Runs with AM05 in VASP 6.6.1 determine the pressure at which Ni (I4/mmm) has a volume per atom of 10.34 Å³, within 0.02 Å³. Only the settings 0, 2, 4 and 8 GPa are available for this search.

A first run at 0 GPa returns 10.44 Å³. The value so far is too high. Since pressure lowers the volume per atom, the search moves to 4 GPa, which gives 10.26 Å³. A straight line through the last two runs reaches the target at about 2.2 GPa. The nearest available setting is 2 GPa, and it gives 10.35 Å³. This meets the target of 10.34 Å³ within the tolerance, so no further run follows.